Dependence of the volume per atom of TiTaAl2 (C2/m) on strain along [010] under uniaxial stress

This section determines, by r2SCAN calculations in the unnamed plane-wave code, the strain along [010] under uniaxial stress for which the volume per atom of TiTaAl2 (C2/m) is 16.283 Å³, within 0.006 Å³. The admissible settings for a run are limited to -1.5, -0.75, 0, +0.75 and +1.5 %.

The initial run is made at 0 % and gives 16.244 Å³.

At this stage the result was too low. It is known that stretching a crystal usually gives it more volume. Accordingly, the search moved to +1.5 %, where the calculated value was 16.299 Å³.

Drawing a straight line through the two latest results gives about +1.06 % for the target. The run is made at +0.75 %, the nearest available setting, and yields 16.270 Å³.

No available setting met the tolerance. The target of 16.283 Å³ lies between the results for the neighbouring settings +0.75 % and +1.5 %, but neither falls within the tolerance. The closer of the two is +0.75 %, with 16.270 Å³. Linear interpolation between the two results places the target at about +1.09 %.